To identify a crystal with a formation energy of −0.335 eV/atom (tolerance 0.070 eV/atom) among 10 crystals of space group I4mm that contain selenium, candidates were calculated sequentially with PBEsol in the unnamed code.

For all candidates the mean atomic mass is available in advance:

```json
[
  {"candidate": "SnPbSeO2", "mean atomic mass (u)": 87.4},
  {"candidate": "ZrHf3Si4Se2S2", "mean atomic mass (u)": 80.1},
  {"candidate": "Sn2Pb3Te4Se", "mean atomic mass (u)": 144.8},
  {"candidate": "Zr3HfSi4Se2S2", "mean atomic mass (u)": 65.5},
  {"candidate": "Ta4SeS3N4", "mean atomic mass (u)": 79.6},
  {"candidate": "Y4Cu4Se3SO4", "mean atomic mass (u)": 58.9},
  {"candidate": "Ta4Se3SN4", "mean atomic mass (u)": 87.4},
  {"candidate": "SnPb2SeS2", "mean atomic mass (u)": 112.7},
  {"candidate": "Y4Cu4SeS3O4", "mean atomic mass (u)": 53.1},
  {"candidate": "TaVSe5", "mean atomic mass (u)": 89.5}
]
```

Earlier results show that formation energies of crystals of space group I4mm that contain selenium mostly rise with their mean atomic masses. The choice of candidates follows this.

1. The search starts with ZrHf3Si4Se2S2, which gives −1.178 eV/atom.
2. Too low. Moving to a higher mean atomic mass, the next run is SnPb2SeS2 (mean atomic mass 112.7 u), with a result of −0.508 eV/atom.
3. Below target. Next is Sn2Pb3Te4Se, with a higher mean atomic mass (144.8 u). Result: −0.360 eV/atom.

This is the required crystal. The search is complete after three runs.